## Screening crystals that contain gallium for a target minimum direct gap

Using VASP 6.6.1 with G0W0@PBE, 14 crystals that contain gallium are screened one at a time for a minimum direct gap of 3.3 eV, within 0.2 eV. Prior to the calculations, each structure was relaxed with PBE. Known values of mean atomic mass for all candidates are given in the following table.

| candidate | structure | mean atomic mass (u) |
|---|---|---|
| AlGa3P4 | Amm2 | 45.01 |
| AlGa3Sb2P2 | Amm2 | 67.70 |
| LaGa2BiO6 | R3 | 58.33 |
| Al3GaAs2P2 | Pmm2 | 45.31 |
| ScAlGa2O6 | R3 | 30.74 |
| AlGaN2O8 | C2 | 21.06 |
| GaInBN3 | P3m1 | 39.56 |
| Al3GaO6 | R-3 | 24.67 |
| ScAlGaN3 | P3m1 | 30.61 |
| ScAlGa2N4 | Pm | 33.43 |
| AlGa3P4 | P-4m2 | 45.01 |
| Ga3InN4 | Pm | 47.50 |
| AlGa2As3 | I-4m2 | 65.20 |
| AlGaIn2S6 | P-6m2 | 51.87 |

For crystals that contain gallium, earlier results link a higher mean atomic mass to a smaller minimum direct gap in most cases. The choice of candidates follows that trend.

A first calculation for Al3GaO6 returns 7.1 eV.

The value is above target. A higher mean atomic mass should help, so AlGaIn2S6 (mean atomic mass 51.87 u) was run next and gives 0.9 eV.

Drawing a straight line through the last two points places the target near a mean atomic mass of 41.34 u. GaInBN3 (39.56 u) is nearest among those left and gives 1.5 eV.

The value is below target. A lower mean atomic mass should help, so ScAlGaN3 (mean atomic mass 30.61 u) was run next and gives 3.3 eV.

This is the crystal the search was looking for, so it ends here.